Which of 11 crystals that contain lanthanum has a Young's modulus of 68.56 GPa, within 2.00 GPa? The Young's modulus is calculated with SevenNet-l3i5 in SevenNet, one candidate at a time. Earlier calculations provide the formation energy for each candidate, as listed in the table.

```
candidate,formation energy (eV/atom)
CsLaSb2O7 (P4/mmm),-1.94
La2LuYO6 (P3m1),-3.45
La2SeSO2 (Cmc2_1),-2.64
Li2La (cubic Laves),0.08
La3GaO (Pm-3m),-1.43
LaSeO (Cmce),-2.63
La3ZrO (Pm-3m),-1.00
LaLuMgGe2 (Cmmm),-0.73
La2YAg3O6 (C2/m),-2.23
LaSc2S3 (Immm),-1.95
LaAl2Pb2 (P-3m1),-0.10
```

In earlier results for crystals that contain lanthanum, the formation energy and the Young's modulus mostly move in opposite directions. A higher formation energy thus points to a lower Young's modulus. This guides the choice.

For Li2La, the first candidate, the Young's modulus is 9.70 GPa. The value falls short of the target. A lower formation energy is called for. La2YAg3O6 has -2.23 eV/atom and gives 69.09 GPa. This crystal meets the target of 68.56 GPa. No more candidates need testing.